The question here is at which biaxial strain in the (0001) plane the density of Hf2Ti3C2N3 (R3m) reaches 8.94 g/cm³, within 0.03 g/cm³. We answer it with r2SCAN calculations in VASP. Only the settings -2.4, -1.2, 0, +1.2 and +2.4 % can be computed, and the search is restricted to these values.

At 0 %, the first calculation gives 8.80 g/cm³. The result so far is too low, and stretching a crystal usually lowers its density. On that basis the search continues with -1.2 %, which returns 8.95 g/cm³. This meets the target of 8.94 g/cm³ within the tolerance, so no further runs are needed.